The question is at which biaxial strain in the (111) plane the density of ScN (rock salt) reaches 4.32 g/cm³, within 0.01 g/cm³. Calculations with PBEsol in SIESTA 5.4.2 answer it. Only the settings 0, +1, +2 and +3 % are available for runs.

Run 1: 0 %. Result: 4.38 g/cm³. The current value is too high. It is known that stretching a crystal usually lowers its density. The next setting is chosen on that basis. The run uses +1 %. It gives 4.31 g/cm³.

The condition is fulfilled. No further runs are needed. By interpolation, the setting for exactly 4.32 g/cm³ is about +0.86 %.